The question is which of 9 crystals that contain chromium has a density of states near the Fermi level of 0.38 states/eV per atom, within 0.02 states/eV per atom. It is answered by calculating the density of states near the Fermi level of the candidates one by one, with WC in Quantum ESPRESSO 7.5. For the relaxation of the crystal structures, which was done before these calculations, PBEsol had been used.

For all candidates, the mean atomic mass is known in advance. It is given in the table below.

| candidate | mean atomic mass (u) |
|---|---|
| KCrF3 (cubic perovskite) | 29.6 |
| CrW3CN3 (P3m1) | 82.2 |
| CrGe (P2_13) | 62.3 |
| Li2CrSe2 (P-4m2) | 44.8 |
| CrB4 (Immm) | 19.0 |
| CrAs (NiAs type) | 63.5 |
| CrW3C2N2 (Fmm2) | 81.9 |
| CrSb (NiAs type) | 86.9 |
| Cr2AlB2 (Cmmm) | 30.5 |

For crystals that contain chromium, the mean atomic mass and the density of states near the Fermi level have mostly risen together in earlier results: a higher mean atomic mass went with a higher density of states near the Fermi level. The next candidate is chosen on this basis.

A value of 0.47 states/eV per atom is obtained for CrW3CN3, the first candidate.

The value is too high. The next candidate is therefore CrW3C2N2, whose mean atomic mass of 81.9 u is lower, and 0.38 states/eV per atom is found for it.

This crystal is therefore the one that was looked for, and the search is complete.